This search targets a bulk modulus of 83.1 GPa, within 1.0 GPa, for BeTe (zinc blende), varying the pressure. All runs use PBEsol in VASP. Calculations are available only at the following settings: 0, 2, 4 and 6 GPa.

Starting at 0 GPa, the calculation returns 60.3 GPa. The first run used the extreme setting at one end of the available range, and its value was already too low. Only settings on one side of it could therefore raise the value, and the next run used 2 GPa, which gave 68.1 GPa.

A straight line through the last two runs reaches the target at about 5.8 GPa. The nearest available setting is 6 GPa, which gives 83.2 GPa. This is within the tolerance, and the search was stopped after three runs.

For reference, the runs are tabulated below in the order in which they were made.

```
pressure (GPa)  bulk modulus (GPa)
0                             60.3
2                             68.1
6                             83.2
```